At which biaxial strain in the (001) plane does the density of Nb2ReWS8 (Pmm2) come to 6.22 g/cm³, within 0.02 g/cm³? This is answered with r2SCAN+D3(BJ) in VASP 6.6.1. Values can be obtained at -3, -2, -1 and 0 %, but not in between.

The search starts at 0 %. This gives 6.12 g/cm³.
The result so far is too low. Since stretching a crystal usually lowers its density, the next setting is −2 %. It gives 6.33 g/cm³.
By a linear estimate from the last two runs, the target lies at about −1.0 %. The next run is at −1 %, the closest setting. It gives 6.22 g/cm³.
That is within the tolerance, so no further run is needed.

The table that follows summarises the runs. Their order is the order of calculation.

| strain (%) | density (g/cm³) |
|---|---|
| 0 | 6.12 |
| −2 | 6.33 |
| −1 | 6.22 |